**Adjusting the biaxial strain in the (001) plane to reach a target band gap in SiGeO4 (Cmmm)**

The question was at which biaxial strain in the (001) plane the band gap of SiGeO4 (Cmmm) comes to 3.709 eV, within 0.020 eV. I answered it by calculations with r2SCAN in VASP. The calculations can only be carried out at -0.8, 0, +0.8 and +1.6 %, so the answer is limited to these settings.

The first run, at +1.6 %, gave 3.662 eV.

0 % was tried next, because the first run, made at the end of the range of settings, gave a value that was too low and left candidates on one side only. It gave 3.879 eV.

The target therefore lies between the results at 0 % and +1.6 %, so the next run was at +0.8 %, between the two. It gave 3.765 eV.

No setting meets the requirement. The target of 3.709 eV lies between the results for +0.8 % and +1.6 %, which are neighbouring settings, but neither result is within the tolerance. The closer of the two is +1.6 %, with 3.662 eV. A straight line between the two results reaches 3.709 eV at about +1.23 %.